Finding the strain along [100] under uniaxial stress at which Ge9Sn (Imm2) reaches a target volume per atom

We look for the strain along [100] under uniaxial stress that brings the volume per atom of Ge9Sn (Imm2) to 24.123 Å³ (tolerance 0.010 Å³), calculating with PBEsol in GPAW. Only a fixed set of settings can be run here: 0, +0.75, +1.5 and +2.25 %.

We start at 0 % and get 24.029 Å³. The value so far is too low. Since stretching a crystal usually gives it more volume, the next setting to try is +1.5 %. It gives 24.224 Å³. The linear estimate from the last two runs is about +0.72 %. The closest available setting is +0.75 %, and it gives 24.126 Å³. Close enough to the target of 24.123 Å³. The search ends after three runs.